Calculations with PBEsol in VASP 6.6.1 are used to find the share of Sn replaced by Si at which K2SnO3 (Pnma) has a volume per atom of 15.9 Å³, to within 0.2 Å³. No settings other than 0, 25, 50, 75 and 100 % were considered in the runs.

A first run at 25 % gives 16.6 Å³. Too high a value is obtained, so a second run is made at 0 % to establish the direction. The result is 17.4 Å³. From the last two runs, a straight line suggests about 47 %. The closest setting available is 50 %, which yields 15.8 Å³. This is within the tolerance, and the search is ended.